### Screening sheets that contain oxygen by minimum direct gap

Among 10 sheets that contain oxygen, the aim is one with a minimum direct gap of 1.897 eV, within 0.060 eV. Candidates are calculated one after another with vdW-DF-C09 in SIESTA.

Earlier calculations already give the mean nearest-neighbour distance of every candidate. They are listed below.

```
candidate                   form  mean nearest-neighbour distance (Å)
BrO3                single layer                                 1.75
MgSn3O4                 2 layers                                 2.10
IO3                 single layer                                 1.93
WMoO6                   2 layers                                 1.79
PtO2       turned 180°, O over O                                 2.04
YIO                     2 layers                                 2.60
MoO3                    2 layers                                 1.78
PbO                     2 layers                                 2.35
MgPb3O4             single layer                                 2.14
SnO                     2 layers                                 2.26
```

In earlier results for sheets that contain oxygen, the minimum direct gap was mostly larger where the mean nearest-neighbour distance was larger. I took this as the guide for the search. For WMoO6, the first candidate, the result is 1.520 eV. The result is below the target, so I took IO3, with a larger mean nearest-neighbour distance of 1.93 Å. It gives 1.292 eV. Contrary to expectation from mean nearest-neighbour distance, the result for IO3 lies further from the target. The search continues with another candidate. Since the value is too low, the next choice is MgPb3O4, whose mean nearest-neighbour distance is larger at 2.14 Å. The result is 2.869 eV. The linear estimate from the last two results is a mean nearest-neighbour distance of about 2.01 Å. The closest remaining candidate is PtO2, at 2.04 Å, giving 1.916 eV. That meets the target of 1.897 eV, and the search stops after four runs.